The question here is which of 10 crystals of the CsCl type has a Debye temperature of 149.7 K, within 10.0 K. The Debye temperature is calculated with PET-OMat-S in UPET 0.3.1, one candidate at a time. The table below lists the volume per atom of each candidate, taken from earlier calculations.

```
candidate  volume per atom (Å³)
LaAg                     28.192
MoSi                     14.113
ThBi                     30.676
TiFe                     12.884
YRh                      20.211
TiNi                     13.560
TiRu                     14.620
TiCo                     13.262
MnAu                     16.566
ZnIr                     13.972
```

The choice is guided by a trend seen in earlier results for crystals of the CsCl type: a larger volume per atom mostly comes with a lower Debye temperature.

We begin with ZnIr, which gives 325.0 K. Since the result is too high, we move to LaAg, whose volume per atom of 28.192 Å³ is larger. Its result is 177.5 K. The result is too high. Following the rule of thumb, we pick ThBi, which has a larger volume per atom of 30.676 Å³, and obtain 144.0 K. This is the crystal we wanted, and the search ended after three runs.